At which biaxial strain in the (010) plane does the volume per atom of PdPtSiGe (Pm) come to 15.406 Å³, within 0.010 Å³? The following runs with PET-OMAD-S in UPET settle this. Calculations are available only at the following settings: 0, +1, +2 and +3 %.

Our first setting is 0 %. The result is 15.344 Å³. So far the result is too low, and stretching a crystal usually gives it more volume. The search therefore moves to +1 %, on the side that corrects this, and obtains 15.412 Å³. With that, the target is reached within the tolerance and the workflow stops. An interpolation between the runs puts the exact value of 15.406 Å³ at about +0.91 %.